## Which of the crystals of space group F-43m that contain oxygen has the wanted band gap

Here we search 9 crystals of space group F-43m that contain oxygen for a band gap of 2.9 eV, allowing 0.1 eV. The calculations use PBEsol in CP2K 2026.2 and treat one candidate at a time.

The following table gives the mean nearest-neighbour distance for each candidate, as obtained in earlier calculations.

```
candidate,mean nearest-neighbour distance (Å)
KNaTaNbO6,2.141
KBaNbPbO6,2.202
KBaZrNbO6,2.197
Na4WMoO8,1.957
BaSrZrTiO6,2.160
Mg4SiSnO8,1.891
CaMgRh4O8,2.059
KSrTaNbO6,2.159
K2GaBO4,1.940
```

Among crystals of space group F-43m that contain oxygen, a larger mean nearest-neighbour distance has mostly gone together with a smaller band gap in earlier results. This helps us decide which candidate to try next.

The calculation for KNaTaNbO6 comes first and gives 1.8 eV. The result is below the target. We therefore choose a candidate with a smaller mean nearest-neighbour distance, namely CaMgRh4O8 at 2.059 Å, and obtain 0.9 eV. For CaMgRh4O8, the value went the wrong way, contrary to the rule of thumb. The mean nearest-neighbour distance evidently does not decide everything, and the search goes on. We are below the target, and a crystal with a smaller mean nearest-neighbour distance comes next: Mg4SiSnO8, at 1.891 Å. Its result is 2.9 eV. Since this falls within the tolerance, this crystal is the answer, found after three runs.